Here the question is which of 13 crystals of four elements gives a transverse speed of sound of 1.72 km/s. A deviation of 0.08 km/s is allowed. The transverse speed of sound is calculated candidate by candidate, using LDA in VASP 6.6.1.

The volume per atom of every candidate is known from earlier calculations. Here they are.

| candidate | structure | volume per atom (Å³) |
|---|---|---|
| AlGaIn2Sb4 | Pmm2 | 30.87 |
| NaNbSeS | P-6m2 | 18.14 |
| AlNiWMo | F-43m | 13.71 |
| Cs2NaScF6 | Fm-3m | 15.83 |
| Ga3InSbP3 | R3m | 22.79 |
| K2TaNbS6 | P4/mmm | 21.78 |
| CrWMo2N4 | P-3m1 | 9.29 |
| BaLiTeF | P4/nmm | 22.86 |
| Li2ZrMoO6 | R-3 | 10.46 |
| YScIn2N4 | P2/m | 12.36 |
| Cs2NaFeF6 | Fm-3m | 15.25 |
| Mg2GaAgTe4 | I-42m | 30.68 |
| LuTaSi2O8 | I-4m2 | 10.61 |

The choice is guided by earlier results. In crystals of four elements, the volume per atom and the transverse speed of sound mostly move in opposite directions. A larger volume per atom points to a lower transverse speed of sound. The first calculation is for YScIn2N4. It gives a transverse speed of sound of 3.83 km/s. The value is too high. The next crystal, Mg2GaAgTe4, has a larger volume per atom: 30.68 Å³. It gives 1.72 km/s. The search ends here. This crystal is the one sought.